## Target bulk modulus in crystals of space group Pca2_1

The bulk modulus of 10 crystals of space group Pca2_1 is calculated one by one with MACE-MPA-0 (MACE) until one reaches 166.4 GPa within 4.0 GPa.

From earlier calculations, formation energy is already available for each candidate:

\begin{tabular}{lr}
\hline
candidate & formation energy (eV/atom) \\
\hline
ZnSnO3 & -1.64 \\
TiNbO4 & -2.90 \\
PdPtTe4 & -0.32 \\
NiAsP & -0.29 \\
ZnAlNO & -1.56 \\
CuSnO3 & -1.24 \\
CdSnO3 & -1.49 \\
LiSnNO & -0.98 \\
LiGeNO & -1.26 \\
HfO2 & -3.71 \\
\hline
\end{tabular}

For crystals of space group Pca2_1, earlier results give a trend: where the formation energy is higher, the bulk modulus is mostly lower. The choice of candidates follows this.

The first candidate, LiGeNO, gives 82.6 GPa. Below target, so lower formation energy next: TiNbO4, formation energy -2.90 eV/atom, gives 164.9 GPa. That meets the target of 166.4 GPa, so this crystal is the one looked for. Stopped after two runs.